The goal is to find the biaxial strain in the (11-20) plane at which the maximum atomic spin moment for MnBi (NiAs type) comes to 2.85 μB, within 0.01 μB. I ran LDA calculations in GPAW at several settings. Runs are limited to -2.25, -1.5, -0.75 and 0 %, and no other settings are available.

The first setting tried is 0 %, which gives 2.96 μB. Since the first run used an extreme setting and its value was too high, the search can only move one way from there. The next run, with -0.75 %, gave 2.91 μB. A straight-line fit to the last two runs points to about -1.65 %. The nearest setting is -1.5 %, with a result of 2.85 μB. Good enough, as it's inside the tolerance, and the search ends there.

Here are all the runs described above, in the order I ran them:

```
strain (%)  max. spin moment of an atom (μB)
0                                       2.96
-0.75                                   2.91
-1.5                                    2.85
```